## Finding the biaxial strain in the (0001) plane that gives HfSe2 (CdI2 type) a chosen mean nearest-neighbour distance

The aim is to find the biaxial strain in the (0001) plane at which HfSe2 (CdI2 type) has a mean nearest-neighbour distance of 2.6756 Å, to within 0.0010 Å. Each trial setting is calculated with CHGNet 0.3.0+D3(BJ) using the chgnet package. Runs are available at -3, -1.5, 0, +1.5 and +3 % and at no other settings.

Starting at +1.5 %, we get a result of 2.6681 Å. The value obtained so far is too low. Since stretching a crystal usually moves its atoms apart, the next run uses +3 %, which gives 2.6751 Å. That is within the tolerance, and the search stops here, after two runs in total.